The aim is to find the share of O replaced by N at which AlGaO3 (C2/m) has a gap between filled and empty levels of -0.06 eV, to within 0.10 eV. Calculations use PBE in Quantum ESPRESSO. The choice of setting is limited to 0, 5.56, 8.33 and 16.67 %.

The first run, at 0 %, gives 2.99 eV. The first run used a setting at one end of the range. Its result was too high. Only settings on one side remain, so the next run uses 5.56 %. It gives 0.57 eV. We go further in the same direction, to 8.33 %. The result is 0.44 eV. Drawing a straight line through the last two results gives about 19.0 %. At 16.67 %, the nearest setting, the result is 0.00 eV. This lies within the tolerance. The search stops here, after four runs.